The mean nearest-neighbour distance across crystals that contain chlorine: a search for a set value

This search looks for a crystal with a mean nearest-neighbour distance of 2.584 Å, within 0.030 Å, among 13 crystals that contain chlorine. Each candidate is calculated separately with r2SCAN+D3(BJ) as implemented in VASP.

The candidates and their known mean atomic mass are listed below.

```
candidate    structure  mean atomic mass (u)
MgCl2             R-3m                  31.7
MgZnCl4          P-4m2                  38.6
Na2CaH2Cl2      P4/mmm                  22.7
CsCl         rock salt                  84.2
ZnTeCl            Pmma                  76.1
Lu2Bi2AsCl        P3m1                 146.4
AuCl3           P2_1/c                  75.8
TiCl4             C2/c                  37.9
Na2La2AsCl5     I4/mmm                  57.6
Cs2CdCl2F2      P4/mmm                  69.6
LiAgCl2           R-3m                  46.4
LaCl              R-3m                  87.2
Se3Cl2          P2_1/c                  61.6
```

Among crystals that contain chlorine, a higher mean atomic mass has in earlier results mostly gone with a larger mean nearest-neighbour distance, and the choice is made accordingly. Starting with Na2La2AsCl5, the calculated mean nearest-neighbour distance is 2.833 Å. Since the value exceeds the target, the search moves to a lower mean atomic mass and takes TiCl4 (37.9 u). Its result is 2.252 Å. The last two results, taken on a straight line, reach the target at a mean atomic mass of approximately 49.2 u. The candidate closest to this value is LiAgCl2 (46.4 u), for which the result is 2.602 Å. The value is within the tolerance of the target, so this is the crystal that was looked for, and three runs were needed.